We seek the biaxial strain in the (110) plane at which the strain normal to the plane of KCoO2 (P4/nmm) reaches −0.4 % within 0.1 %, using calculations with PBEsol in VASP 6.6.1. The accessible settings are limited to -2, -1, +1 and +2 %.

The first run, at −2 %, gives 1.0 %. As a crystal that is stretched in a plane usually gets thinner across it and the result so far is too high, the search moves to +1 %, giving −0.4 %. The target of −0.4 % is thus met within tolerance, after two runs.